The task is to find, among 10 crystals of space group P3m1 that contain sulfur, a crystal whose band gap is 1.35 eV within 0.07 eV. We use LAK in VASP and calculate one candidate after the other. All calculations start from structures relaxed beforehand with PBE. The table below lists the mean atomic mass of each candidate, which is already known.

```
candidate     mean atomic mass (u)
Zn2Pb2TeS3                    96.1
Cd6Se5S                       91.8
Cd4Te2SeS                    102.0
ZnCd3Sn2Se5S                  88.9
Cd3Hg3Se5S                   113.8
LaBiS3                        88.8
Mg6Se5S                       47.7
Cd3Sn3Se5S                    93.4
ZnCd3Hg2Se5S                 102.6
MgPb2SeS2                     97.0
```

Among crystals of space group P3m1 that contain sulfur, earlier results show the band gap mostly falling as the mean atomic mass rises: a higher mean atomic mass usually means a smaller band gap. This guides the search. Our first run is for Zn2Pb2TeS3, which gives 1.21 eV. That is too low, so the next candidate should have a lower mean atomic mass: Cd3Sn3Se5S, with 93.4 u. It gives 0.66 eV. Unexpectedly, Cd3Sn3Se5S lands further from the target than before. The mean atomic mass alone does not decide the result. We keep searching. Since we are below the target, we move to a lower mean atomic mass and try LaBiS3, with a mean atomic mass of 88.8 u. This gives 2.22 eV. A straight line through the last two results puts the target at a mean atomic mass of about 91.4 u. Of the remaining candidates, Cd6Se5S (91.8 u) comes nearest, and it gives 1.37 eV. This is within the tolerance, so this crystal is the one we were looking for.